Screening of crystals of space group P3m1 that contain sulfur for a target band gap

It is to be found which of 8 crystals of space group P3m1 that contain sulfur reaches a band gap of 0.66 eV to within 0.04 eV. For this, PBEsol calculations in FLEUR MaX-R8.1 are run on one candidate at a time. The crystal structures had been relaxed with PBE before these calculations were made. The following table gives the mean atomic mass, already known, for each candidate.

```
candidate   mean atomic mass (u)
MgCdSeS                    61.94
ScCuS2                     43.16
ZnHgS2                     82.52
CaBe2CS                    20.43
MgHgS2                     72.25
Hg2SeS                    128.05
ZnCd2Te2S                  96.24
MgHg3Se2S2                106.02
```

Earlier results for crystals of space group P3m1 that contain sulfur show that those with a higher mean atomic mass mostly have a smaller band gap. This trend is used to guide the choice of candidates. A first calculation was made for MgCdSeS, giving 1.08 eV. The last result lies above the target, which points to a crystal with a higher mean atomic mass. ZnCd2Te2S, at 96.24 u, produces 0.00 eV. A straight line through the last two results puts the target at a mean atomic mass of about 75.28 u. Of the remaining candidates, MgHgS2 comes nearest (72.25 u), and it gave 0.66 eV. Since this crystal meets the target, it is taken as the result of the search, which required three runs.